At which biaxial strain in the (010) plane does the mean nearest-neighbour distance of SiGe5N8 (Pm) reach 1.818 Å, within 0.001 Å? I answered this with PBEsol calculations in GPAW 26.7.0. The only settings available for runs are -0.75, 0, +0.75 and +1.5 %.

First run: +1.5 %, result 1.825 Å.

The result so far is too high. Since stretching a crystal usually moves its atoms apart, I moved to +0.75 %, which gives 1.820 Å.

Right direction, not far enough yet. Next is -0.75 %, giving 1.809 Å.

The target lies between the results at -0.75 % and +0.75 %, so I tried 0 %, in between. It gives 1.815 Å.

Between 0 % and +0.75 % there is no further setting to try, and neither result is close enough to 1.818 Å. The nearer of the two is +0.75 %, at 1.820 Å. If the result changed linearly between them, the target would be reached near +0.45 %.

Below is the full list of runs, in the same order as I carried them out.

```
strain (%)  mean nearest-neighbour distance (Å)
1.5                                       1.825
0.75                                      1.820
-0.75                                     1.809
0                                         1.815
```